I wanted one of 11 films with (001) faces with a work function of 3.98 eV, within 0.04 eV. The candidates were calculated one by one with PBEsol in GPAW. For each candidate, the mean nearest-neighbour distance is already available from earlier calculations:

| candidate | crystal structure | film | mean nearest-neighbour distance (Å) |
|---|---|---|---|
| CoNiSi4(001) | C2/m | 12.9 Å | 2.29 |
| HfTa2Si6(001) | C222 | 19.9 Å | 2.59 |
| In(001) | – | 13 Å, In at the surface | 2.89 |
| Ni(001) | fcc | 6.9 Å | 2.41 |
| AlMoB(001) | Cmcm | 9.3 Å | 2.14 |
| BaSi(001) | Cmcm | 6.1 Å | 2.86 |
| HfC(001) | rock salt | 16.1 Å | 2.27 |
| Al4Co(001) | I4/m | 7.5 Å | 2.42 |
| TiAl(001) | C2/m | 4.3 Å | 2.66 |
| Al2Ga(001) | C2/c | 9.2 Å | 2.84 |
| Ta3Ga2Si3Ge(001) | – | 13 Å, Ga at the surface | 2.60 |

Among films with (001) faces, the earlier data show mean nearest-neighbour distance and work function mostly moving in opposite directions: a larger mean nearest-neighbour distance usually means a smaller work function. The choice of candidates follows that.

HfTa2Si6(001) comes first, at 4.23 eV.

That's too high, so next is a crystal with a larger mean nearest-neighbour distance: TiAl(001), at 2.66 Å. It gives 3.98 eV.

It's within the tolerance, so this is the one. Total: two runs.